Determination of the strain along [001] under uniaxial stress at which Ni3PdGe4 (Pm) attains a prescribed volume per atom

At which strain along [001] under uniaxial stress does the volume per atom of Ni3PdGe4 (Pm) come to 14.541 Å³, within 0.006 Å³? Calculations with PBE, carried out in CP2K, are used to answer this. The settings for which runs can be made are limited to -2.25, -1.5, -0.75 and 0 %. Values between or beyond these cannot be calculated.

Starting at 0 %, the calculation gives 14.654 Å³.

The current value is too high. It is known that stretching a crystal usually gives it more volume, so the search continues with -0.75 %, which yields 14.618 Å³.

Taking the last two runs and assuming a straight line, the target is expected near -2.35 %. The nearest possible setting is -2.25 %, and it gives 14.543 Å³.

This result is acceptable within the tolerance, which ends the search.